# Going through crystals of four elements to hit a chosen effective hole mass

We're looking among 12 crystals of four elements for one with an effective hole mass of 0.254 mₑ, to within 0.030 mₑ. We work through them one by one, using r2SCAN in VASP. The structures themselves were relaxed beforehand with rev-vdW-DF2.

From earlier calculations we already know the minimum direct gap for every candidate. The table lists them.

| candidate | minimum direct gap (eV) |
|---|---|
| GeBi2Te3Se (R3m) | 0.425 |
| HfPtSe2S2 (Pm) | 0.908 |
| Ti2GePbO6 (P4mm) | 2.844 |
| ZnPbSeS (P6_3mc) | 1.723 |
| GeBi2Sb2S7 (P3m1) | 0.678 |
| GaBiTeSe2 (Cm) | 0.887 |
| YGeSb3Te7 (P3m1) | 0.460 |
| Ge2SnTeSe2 (P3m1) | 0.451 |
| GeBi3SbSe7 (P3m1) | 0.430 |
| WMo3Te5S3 (Pm) | 1.036 |
| ScGeBiTe4 (R3m) | 0.838 |
| AlB5P2N4 (P3m1) | 1.183 |

So to pick the next candidate, we lean on what earlier results show for crystals of four elements: those with a larger minimum direct gap mostly have a larger effective hole mass.

Starting with ScGeBiTe4, the result is 0.208 mₑ. This is too low. A crystal with a larger minimum direct gap is next. This is HfPtSe2S2, with a minimum direct gap of 0.908 eV. It gives 0.812 mₑ. The value being too high, the search turns to GaBiTeSe2, which has a smaller minimum direct gap (0.887 eV). Its calculated value is 0.274 mₑ. That matches the target of 0.254 mₑ within the tolerance, so this crystal is the one we wanted.